For TiSiC2 (P3m1), the biaxial strain in the (0001) plane giving a volume per atom of 12.224 Å³, within 0.030 Å³, was sought. The runs used PBE in Quantum ESPRESSO. Runs were available for 0, +1.2, +2.4 and +3.6 %, and only for these.

The search began at +3.6 %, which gave 12.437 Å³. The result up to this point was too high, and stretching a crystal usually gives it more volume. The search accordingly moved to +1.2 %, where the value was 12.035 Å³. A straight line through the last two runs reached the target at about +2.3 %. The nearest available setting was +2.4 %, which gave 12.237 Å³. The search ended here, since the result was within the tolerance.